## Finding the strain along [010] under uniaxial stress that sets the minimum direct gap of MgZn2CdO4 (Cm)

For MgZn2CdO4 (Cm), the minimum direct gap should be 0.720 eV, within 0.006 eV. Which strain along [010] under uniaxial stress gives this? PBEsol calculations in VASP 6.6.1 are used to find out. We can run the calculation at -3, -1.5, 0, +1.5 and +3 % only.

First run: 0 %. Result: 0.787 eV.

This is above the target. With only one run, the direction is unclear. So we also run at +1.5 %. The result is 0.818 eV.

A linear estimate from the last two runs gives about −3.2 %. The closest setting we can use is −3 %. The result is 0.720 eV.

This is within the tolerance of the target value. We stop here after three runs.